To find which of 11 crystals that contain cadmium reaches a longitudinal speed of sound of 3.44 km/s (within 0.06 km/s), I calculated candidates one after the other using PBEsol in the unnamed plane-wave code. Each candidate's mean atomic mass was known in advance:

```
candidate	mean atomic mass (u)
Cd3Hg2SeS4 (I-4m2)	94.56
Cd3SeS2 (Imm2)	80.05
Zn4CdTe4Se (Imm2)	96.33
Cd5TeSeS3 (R3m)	86.48
ZnCd2Te3 (C2)	112.17
ZnCdC2N4 (R-3m)	32.23
Cd3SeS2 (P-3m1)	80.05
CdAg2Au (P-3m1)	131.28
GaCdCuS3 (Cm)	56.98
CdPb2SeS2 (P-3m1)	111.65
Zn2Cd2SeS3 (R3m)	66.34
```

The guide here was a trend from earlier results for crystals that contain cadmium, in which a higher mean atomic mass mostly comes with a lower longitudinal speed of sound.

First up was Zn2Cd2SeS3, with a result of 4.43 km/s.

The value was above the target. Going to a higher mean atomic mass meant CdPb2SeS2, at 111.65 u, which gave 3.58 km/s.

The last two results, joined by a straight line, point to a mean atomic mass of about 119.11 u. Among those left, ZnCd2Te3 is closest with 112.17 u. Its result was 3.37 km/s.

The search has come to an end without a match. Going by the results so far and the rule that guided the search, the crystal we want should have a mean atomic mass between 111.65 u and 112.17 u, but none of the untried candidates falls in that range. The closest I got was ZnCd2Te3, at 3.37 km/s.